### Which of the crystals of four elements meets a target elastic constant C13?

Which of 10 crystals of four elements has an elastic constant C13 of 39.75 GPa, within 5.00 GPa? To answer this, the elastic constant C13 is calculated candidate by candidate at the SevenNet-l3i5 level using SevenNet. For each candidate, the volume per atom is already available from earlier calculations and is reported below.

```
candidate,volume per atom (Å³)
Ba3Zr2HfO9 (P-3m1),15.223
CoIrRu2Si8 (R3m),14.485
LaTa2CuO7 (I-4m2),13.640
ZnCdNiSn (P3m1),19.648
NbGaPb2O6 (P4/mmm),13.176
LiDy4Cd2Fe (R-3m),24.729
Sr2ZrTiO6 (P4/mmm),13.604
MnFeNi9Pt (P4mm),11.361
Sr3FeWO7 (I4mm),14.257
Cd2AuPtGe2 (R-3m),21.899
```

Previous results for crystals of four elements reveal an inverse correlation: those with a larger volume per atom mostly exhibit a lower elastic constant C13. This informs the order of evaluation.

For the first candidate, Sr2ZrTiO6, the calculated elastic constant C13 is 85.86 GPa.

The result is above the target, so ZnCdNiSn, with a larger volume per atom of 19.648 Å³, is calculated next and gives 42.39 GPa.

As this matches the target within the tolerance, the crystal sought has been found and the search terminates.